## Tuning the density of states near the Fermi level of CoCuSn4 (P4/mmm) by varying the thickness of a film with (101) faces

The task is to find the thickness of a film with (101) faces at which CoCuSn4 (P4/mmm) has a density of states near the Fermi level of 0.552 states/eV per atom, within 0.010 states/eV per atom. The calculations are carried out with PBEsol in the unnamed plane-wave code. The set of available settings is limited to 3.6, 7.2, 10.8 and 14.4 Å.

At 10.8 Å, the first calculation gives 0.522 states/eV per atom. The result is below the target. To find which way to go, we make a second run at 3.6 Å, which gives 0.783 states/eV per atom. The results at 3.6 Å and 10.8 Å bracket the target. A run at 7.2 Å, in between, gives 0.548 states/eV per atom. The target of 0.552 states/eV per atom is met within the tolerance, and the search ends here.